Using mBJ in VASP 6.6.1, we work through 8 crystals that contain nitrogen, one at a time, in search of an effective electron mass of 0.49 mₑ within 0.01 mₑ. The calculations start from crystal structures relaxed with PBEsol.

Earlier calculations give the minimum direct gap of each candidate, as the following table lists.

| candidate | structure | minimum direct gap (eV) |
|---|---|---|
| LiGeNO | Pca2_1 | 4.994 |
| ScAl2InN4 | P3m1 | 2.514 |
| HfGe5N8 | R-3m | 2.110 |
| YAlInN3 | P2_1 | 3.374 |
| Hf2GeN4 | Pm | 2.379 |
| Zn2SiGeN4 | Pc | 3.954 |
| ScIn5N6 | Cm | 1.518 |
| YScGaN3 | P3m1 | 2.660 |

Earlier results for crystals that contain nitrogen show that those with a larger minimum direct gap mostly have a larger effective electron mass. This guides the choice of candidates. The search starts at ScAl2InN4, whose effective electron mass is 0.42 mₑ. Since the result is too low, the next candidate has a larger minimum direct gap. We choose YAlInN3 (3.374 eV) and obtain 0.47 mₑ. A straight line through the last two results crosses the target at a minimum direct gap near 3.718 eV. We therefore calculate Zn2SiGeN4, whose minimum direct gap of 3.954 eV is closest, and get 0.31 mₑ. Contrary to the rule of thumb, Zn2SiGeN4 takes the result further from the target, which shows that the minimum direct gap is not all that counts. Since the result is too low, the next candidate has a larger minimum direct gap. We choose LiGeNO (4.994 eV) and obtain 0.50 mₑ. The value lies within the tolerance, so this is the crystal in question and no further candidates need checking.